### Adjusting biaxial strain in the (0001) plane to reach a set density in Ti2TeSe2S (P3m1)

At which biaxial strain in the (0001) plane would the density of Ti2TeSe2S (P3m1) come to 4.901 g/cm³, within 0.020 g/cm³? This was determined by rev-vdW-DF2 calculations in Quantum ESPRESSO 7.5. Calculations could be carried out only at -3, -1.5, 0, +1.5 and +3 %.

The search began at 0 %, which gave 5.051 g/cm³.

Because stretching a crystal usually lowers its density, a result that was too high indicated which side to search next. The workflow ran +3 % and obtained 4.891 g/cm³. This value was accepted as within the tolerance, which ended the search.